We asked at which pressure the volume per atom of HfSn3O8 (Pmmm) reaches 10.825 Å³, to within 0.010 Å³, and answered this with PBEsol calculations in VASP 6.6.1. Only the settings 0, 1.5, 3, 4.5 and 6 GPa are accessible in these calculations.

At 0 GPa, the first calculation yields 10.893 Å³.

At this point the value is too high. It is known that pressure lowers the volume per atom. Following this, we chose 3 GPa, which gives 10.751 Å³.

A straight line through the last two runs reaches the target at about 1.4 GPa. The nearest available setting is 1.5 GPa, which gives 10.821 Å³.

This is within the tolerance, so the search is complete.

The following table gives the complete list of runs, kept in the order in which they were done.

```
pressure (GPa)  volume per atom (Å³)
0                             10.893
3                             10.751
1.5                           10.821
```